**Tuning the lattice parameter b of H5C9Cl (P-1) by pressure**

We look for the pressure that brings the lattice parameter b of H5C9Cl (P-1) to 8.55 Å, to within 0.02 Å, calculating with r2SCAN+D3(BJ) in the unnamed plane-wave code. Only the settings 0, 2, 4 and 6 GPa were available for the calculations.

Our first run is at 6 GPa, and it comes out at 8.09 Å. The value so far is too low. Since pressure usually shortens the lattice parameters, the next setting should lie on the side that corrects this, so we try 2 GPa, which gives 8.30 Å. That moved in the right direction, though not far enough. The next run is further on, at 0 GPa, with 8.54 Å. That is close enough to the target of 8.55 Å, and the search stops after three runs.